The target is a density of 6.9 g/cm³ for GeSn2C (P-4m2), with a tolerance of 0.1 g/cm³. We vary the pressure and calculate each setting with LDA in CP2K. Only the settings 0, 1.5, 3 and 6 GPa can be computed, and the search is restricted to these values.

A first run at 3 GPa yields 6.7 g/cm³.

The result so far is too low, and pressure raises the density. On that basis the search continues with 6 GPa, which returns 6.9 g/cm³. This is within the tolerance, so the search ends here.